The effective hole mass of crystals of space group I-42d and the selection of a candidate

Among 14 crystals of space group I-42d, the aim is to find one with an effective hole mass of 0.93 mₑ, within 0.03 mₑ, calculating one candidate at a time with PBEsol in SIESTA.

Earlier calculations give the minimum direct gap of each candidate, as listed below.

| candidate | minimum direct gap (eV) |
|---|---|
| Hf2SiN4 | 1.539 |
| La2PbS4 | 2.148 |
| AlAuS2 | 0.983 |
| LiGaS2 | 2.958 |
| GaCuS2 | 1.027 |
| GeSe2 | 1.329 |
| Zr2SiN4 | 1.372 |
| MgGeN2 | 2.637 |
| CaSiAs2 | 1.278 |
| SrSiAs2 | 0.902 |
| TiCdN2 | 2.578 |
| LiAlS2 | 3.320 |
| MgSnN2 | 1.023 |
| SnS2 | 1.550 |

As earlier results for crystals of space group I-42d show, those with a larger minimum direct gap tend to have a larger effective hole mass, which serves as a guide in choosing candidates. With AlAuS2 as the first candidate, the result is 0.51 mₑ. The result is too low, so the next candidate should have a larger minimum direct gap: La2PbS4, at 2.148 eV, which gives 0.88 mₑ. From a straight line through the last two points, a minimum direct gap of about 2.305 eV should meet the target. The nearest candidate left is TiCdN2, at 2.578 eV, giving 0.93 mₑ. With this result inside the tolerance, the search among crystals ends after three runs.